## Selecting among crystals of space group Imm2 that contain nitrogen a crystal with a prescribed bulk modulus

Using PBEsol in the unnamed code, the bulk modulus is calculated for one candidate after another, in order to find which of 12 crystals of space group Imm2 that contain nitrogen reaches 177.88 GPa within 10.00 GPa.

For each candidate, the formation energy has already been calculated. The values are as follows.

```
candidate  formation energy (eV/atom)
TaNb3N4                         -1.31
Al5AsP3N                        -0.57
Ti2VMoN2                        -1.07
ScGa2N3                         -0.90
ZrTiVN3                         -1.60
ZrHfTiN3                        -1.88
ZrNb2CN2                        -1.23
In5AsP3N                        -0.08
Ga5AsP3N                        -0.29
AlGa2AsN2                       -0.44
TaVN2                           -1.33
Zr3Ge3N8                        -0.70
```

Among crystals of space group Imm2 that contain nitrogen, the bulk modulus has in earlier results mostly fallen as the formation energy rises, and the search is guided accordingly. The search begins with ZrTiVN3. Its bulk modulus is calculated to be 283.36 GPa. The value is too high. Taking Ti2VMoN2 next, whose formation energy is -1.07 eV/atom and thus higher, gives 212.83 GPa. The last two results, joined by a straight line, point to a formation energy of about -0.81 eV/atom. The nearest candidate left is ScGa2N3 (-0.90 eV/atom), which gives 169.62 GPa. The result matches the target of 177.88 GPa within the tolerance, so this crystal is the one looked for, found after three runs.